For BaSrZr2O6 (Pmm2), the biaxial strain in the (001) plane was sought at which the density equalled 5.800 g/cm³ to within 0.010 g/cm³. All runs used r2SCAN in the unnamed plane-wave code. Runs were possible only at -1.5, -0.75, 0, +0.75 and +1.5 %.

A first calculation at 0 % returned 5.737 g/cm³.

Because stretching a crystal usually lowers its density, and because the value so far was too low, the search continued with -0.75 %. This run gave 5.794 g/cm³.

The tolerance was met, and the search ended here.